## Which of the crystals of two elements has the desired density?

Among 9 crystals of two elements, the search is for a crystal with a density of 5.90 g/cm³, allowing 0.40 g/cm³. Each candidate's density is computed in turn with PBE in VASP.

As a guide, the following table gives the mean atomic mass of each crystal, already known.

```
candidate    structure  mean atomic mass (u)
Li3O2            Pn-3m                 10.56
BeSe2           I4/mmm                 55.65
ReBi3       Cu3Au type                203.29
Al4Ga3           P-43m                 45.30
GaSb            P4/nmm                 95.74
Dy3Hf       Cu3Au type                166.50
ZrTa2      cubic Laves                151.04
SbSe4            Pm-3m                 87.53
Ir3Sn             R-3m                173.84
```

Previous results for crystals of two elements reveal that the mean atomic mass and the density tend to rise together, those with a higher mean atomic mass mostly having a higher density. This helps to narrow the search.

1. Calculated first, Al4Ga3 has a density of 3.34 g/cm³.
2. The result falls short of the target, and the search turns to a higher mean atomic mass. The choice is GaSb, at 95.74 u, which yields 6.17 g/cm³.

With this value close to 5.90 g/cm³, the search has found its crystal after two runs.